Finding a crystal with a chosen maximum zone-centre phonon frequency without LO shift among elemental crystals

The aim is to find, among 9 elemental crystals, one with a maximum zone-centre phonon frequency without LO shift of 256.56 cm⁻¹ within 6.00 cm⁻¹. Candidates are calculated one at a time with PBE in GPAW.

The volume per atom of every candidate is known from previous calculations and is tabulated as follows.

```
candidate      volume per atom (Å³)
Pd (P6_3/mmc)                 15.32
Zn (P6/mmm)                   15.53
Ti (hcp)                      17.34
Ru (hcp)                      13.74
Rb (hcp)                      91.19
Rh (P6_3/mmc)                 14.17
K (hcp)                       73.23
Tl (hcp)                      31.09
W (hcp)                       16.51
```

The choice is guided by earlier results for elemental crystals: in these, a larger volume per atom mostly accompanies a lower maximum zone-centre phonon frequency without LO shift. The first candidate is W, whose maximum zone-centre phonon frequency without LO shift comes out as 211.81 cm⁻¹. The value lies below the target. The next candidate has a smaller volume per atom: Ru, at 13.74 Å³, which gives 255.23 cm⁻¹. With the target at 256.56 cm⁻¹, this result is close enough, and the search concludes with this crystal.